# Finding a crystal with a chosen band gap among crystals that contain magnesium

We search 11 crystals that contain magnesium for a band gap of 2.778 eV. The tolerance is 0.200 eV. Candidates are calculated one at a time with MS2 in VASP. Before these calculations, all structures had been relaxed with r2SCAN.

The candidates and their known mean atomic mass:

| candidate | mean atomic mass (u) |
|---|---|
| Mg2GeSnO6 (R3) | 33.6 |
| Mg2HgSe2S (Cmc2_1) | 73.2 |
| Mg5Cd2Se7 (Immm) | 64.2 |
| Mg6ZnO7 (R-3m) | 23.1 |
| Mg2ZnSe2S (Cmc2_1) | 50.7 |
| Mg2CdSe2S (Cmc2_1) | 58.5 |
| MgHgGe2As4 (I-4) | 83.7 |
| MgHgPb2As4 (I-4) | 117.4 |
| Mg4SiGeO8 (P3m1) | 23.3 |
| MgZnTe2 (R3m) | 86.2 |
| MgGaAu (P-62m) | 97.0 |

Earlier results on crystals that contain magnesium help here. Where the mean atomic mass is higher, the band gap is mostly smaller. The next candidate is chosen on this basis.

Starting with MgGaAu, we obtain 0.000 eV. The result is too low. Mg2ZnSe2S has a lower mean atomic mass, namely 50.7 u. It comes out at 3.086 eV. Drawing a straight line through the last two results gives about 55.3 u for the mean atomic mass. Of those left, Mg2CdSe2S (58.5 u) is nearest: 2.690 eV. This is the crystal we wanted. No further candidates are needed.